Calculations with r2SCAN in VASP 6.6.1 were used to find the biaxial strain in the (111) plane that brings the strain normal to the plane of CdTe (zinc blende) to -0.872 % within 0.200 %. Calculations are available only at -2, -1, +1 and +2 %.

The first run, at -1 %, gives 0.817 %. It is known that a crystal that is stretched in a plane usually gets thinner across it. As the value so far is too high, the next run used +1 % and yielded -0.814 %. The result agrees with the target of -0.872 % within the tolerance, so no further runs were made.